Strain along [100] under uniaxial stress required for a target transverse strain of BaMoO4 (I4_1/a)

The strain along [100] under uniaxial stress is sought at which BaMoO4 (I4_1/a) has a transverse strain of −0.6 % within 0.1 %. Each run is a PET-MAD-S 1.6 calculation in UPET. Settings other than -3, -1.5, +1.5 and +3 % are not available.

The search begins at +3 %, giving −1.2 %.

The value so far is too low. Since a crystal that is stretched in one direction usually shrinks across it, the next setting is +1.5 %, which gives −0.6 %.

The result is within the tolerance, so the search stops here, after two runs.